## Screening of crystals that contain gallium by band gap

To identify which of 11 crystals that contain gallium had a band gap of 3.8 eV within 0.1 eV, the candidates were calculated individually with HSE06 in VASP. The calculations used structures that had previously been relaxed with rev-vdW-DF2. The following table gives the mean atomic mass of each candidate, which was known before the search began.

| candidate | structure | mean atomic mass (u) |
|---|---|---|
| GaInSe2 | P-6m2 | 85.62 |
| GaCuTeSe | I4mm | 84.96 |
| GaSBr | Pmmn | 60.56 |
| AlGaB2Sb4 | Pmm2 | 75.67 |
| GaInSe2 | Cm | 85.62 |
| GaTe | P6_3/mmc | 98.66 |
| Ga2Ge2Te5 | P-3m1 | 102.52 |
| GaInSe2 | P4/ncc | 85.62 |
| CrGaS2Br2 | Pmm2 | 57.61 |
| GaAgTeSe | Cm | 96.04 |
| AlGaB2N4 | Pmm2 | 21.79 |

Earlier results for crystals that contain gallium showed that those with a higher mean atomic mass mostly had a smaller band gap, and this guided the choice of candidates. The search began with Ga2Ge2Te5, which gave a band gap of 0.0 eV. The value lay below the target, so the search moved to a lower mean atomic mass. For CrGaS2Br2, with 57.61 u, the calculation gave 1.6 eV. Being too low, the result led to the choice of AlGaB2N4, a crystal with a lower mean atomic mass of 21.79 u, which yielded 3.8 eV. The crystal was therefore the one sought, and the search concluded.